The aim of this search is to find which of 14 crystals that contain phosphorus has a Young's modulus of 164.02 GPa, within 8.00 GPa. The Young's modulus is calculated with PBEsol in VASP 6.6.1 for one candidate at a time. The following table collects the volume per atom of every candidate, taken from earlier calculations.

| candidate | structure | volume per atom (Å³) |
|---|---|---|
| Al4PN3 | P3m1 | 12.477 |
| Ta3P2C | R32 | 14.195 |
| RuAsP | Pmn2_1 | 15.412 |
| AlGa3P4 | P-43m | 20.197 |
| Ca4P2O | I4/mmm | 21.178 |
| SrRh2P2 | I4/mmm | 17.836 |
| KZnP | P6_3/mmc | 23.730 |
| PNO | I2_12_12_1 | 12.611 |
| Al2GaP2N | Imm2 | 16.711 |
| AlInP2 | R3m | 22.805 |
| AlIn2P3 | Imm2 | 23.570 |
| CaMg2PN | P4/mmm | 16.359 |
| KTiPBr2 | P-6m2 | 27.709 |
| LaRu2P2 | I4/mmm | 17.051 |

Earlier results for crystals that contain phosphorus indicate that a larger volume per atom mostly goes together with a lower Young's modulus. The choice of candidates was based on this.

For RuAsP, the first candidate, the Young's modulus is 314.29 GPa.

As this is above the target, the next candidate is KZnP, whose volume per atom of 23.730 Å³ is larger. Its calculation yields 71.14 GPa.

A straight line through the last two results puts the target at a volume per atom of about 20.553 Å³. Of the remaining candidates, AlGa3P4 comes nearest, with 20.197 Å³, and it gives 128.14 GPa.

A linear estimate from the two most recent results places the target near a volume per atom of 17.973 Å³. Among the crystals left, SrRh2P2, with 17.836 Å³, is closest and yields 113.24 GPa.

Against the rule of thumb, SrRh2P2 lies further from the target than the previous candidate. Evidently the volume per atom is not all that counts, and further candidates are considered. Since the result lies below the target, the next candidate should have a smaller volume per atom. This is CaMg2PN, with 16.359 Å³, and its calculation gives 165.49 GPa.

This crystal is therefore the one that was sought, found after five runs.